**Selection from crystals that contain sulfur by minimum direct gap**

The aim is to find, among 13 crystals that contain sulfur, one with a minimum direct gap of 4.247 eV, within 0.100 eV. Candidates are calculated one by one with HISS+SOC in the unnamed code. All calculations start from structures previously relaxed with r2SCAN. For all candidates, the mean atomic mass is known beforehand:

| candidate | mean atomic mass (u) |
|---|---|
| Pb3Se2S (C2/m) | 135.27 |
| Cu2HgSiTeSeS2 (Cm) | 78.31 |
| ZnCd2S3 (P3m1) | 64.40 |
| In3BiS6 (P2_1/m) | 74.58 |
| HgS (P6_3mc) | 116.33 |
| ZnS (P6_3mc) | 48.72 |
| Cu2HgGeTeSeS2 (Cm) | 83.88 |
| Ta2S5 (C2/m) | 74.60 |
| Ge3Se2S (C2/m) | 67.98 |
| ZnS (R3m) | 48.72 |
| Cd3Se2S (C2/m) | 87.87 |
| MgZn2S3 (Cmc2_1) | 41.87 |
| Ba2HfS4 (I4/mmm) | 83.06 |

For crystals that contain sulfur, previous results link a higher mean atomic mass to a smaller minimum direct gap in most cases, which informs the next choice.

Run 1 is In3BiS6. Its minimum direct gap is 2.376 eV.

The result falls short of the target. Next is a crystal with a lower mean atomic mass, MgZn2S3 (41.87 u), which gives 4.247 eV.

This is the crystal that was looked for, after two runs.